Choosing the biaxial strain in the (001) plane that gives NiO2 (Fd-3m) a wanted volume per atom

At which biaxial strain in the (001) plane does the volume per atom of NiO2 (Fd-3m) come to 10.27 Å³, within 0.02 Å³? This is answered with calculations in VASP, using PBE. Runs can be carried out at -3, -2, -1 and 0 % and at no other settings.

We begin with a run at 0 %. This gives 10.60 Å³. The current value is too high. From physics, stretching a crystal usually gives it more volume. The search therefore moves to −2 %. This run gives 10.39 Å³. The last two runs define a straight line. That line meets the target at about −3.1 %. The next run is at the nearest available setting, −3 %, and gives 10.28 Å³. The result lies within the tolerance. The search took three runs in total.